The aim is to find the pressure at which the volume per atom of HfN (NiAs type) reaches 11.494 Å³, within 0.040 Å³. This is determined with PBE calculations in CP2K 2026.2. Runs are available at 0, 5, 10 and 15 GPa and at no intermediate or further settings.

Starting at 15 GPa, the calculated value is 11.034 Å³.
So far the result is too low. From physics, pressure lowers the volume per atom. Accordingly, 10 GPa was run next, and it gave 11.211 Å³.
The straight line through the two most recent results crosses the target at about 2.0 GPa. At 0 GPa, the nearest setting available, the result is 11.615 Å³.
A linear estimate from the last two results gives about 3.0 GPa. The closest setting that can be used is 5 GPa, and it gives 11.404 Å³.
Neither 0 GPa nor 5 GPa gives a result within the tolerance, although 11.494 Å³ lies between the two, and no setting lies between them. Of the two, 5 GPa is closer, with 11.404 Å³. A linear estimate puts the target at about 2.9 GPa.

The table below lists all runs described above in the order in which they were carried out.

```
pressure (GPa)  volume per atom (Å³)
15                            11.034
10                            11.211
0                             11.615
5                             11.404
```